Picking from crystals that contain nitrogen by band gap

Candidates are 14 crystals that contain nitrogen. Want band gap at 2.8 eV, within 0.1 eV. PBEsol in PySCF, one at a time. Structures were relaxed beforehand with a different method, PBE. Table of candidates with their known mean atomic mass:

```
candidate,structure,mean atomic mass (u)
AlB3N4,P-43m,14.43
ZrHfN2,P-6m2,74.43
Mn3GaN,Pm-3m,49.71
B4PN3,P-43m,14.53
Fe2Rh2N,P4/mmm,66.30
GaAlN2,P-4m2,31.18
HfN,zinc blende,96.25
ScAlN2,P-4m2,24.99
V3Sb3N8,Pm,45.01
NaNO3,R32,17.00
AlGaBN3,P3m1,24.92
TaW2N3,P-6m2,98.44
Sc2InN3,P-3m1,41.13
Ga4PN3,P-43m,43.99
```

For crystals that contain nitrogen, a higher mean atomic mass mostly goes with a smaller band gap. That is from earlier results. We use it to pick the next candidate.

Sc2InN3 first. Result: 1.0 eV. This is below the target, so a crystal with a lower mean atomic mass is next: AlB3N4, with 14.43 u. It gives 3.4 eV. Linear estimate for mean atomic mass: 21.11 u. AlGaBN3 is closest among those left, with 24.92 u. Value 2.9 eV. This is the crystal we were looking for. The search ends.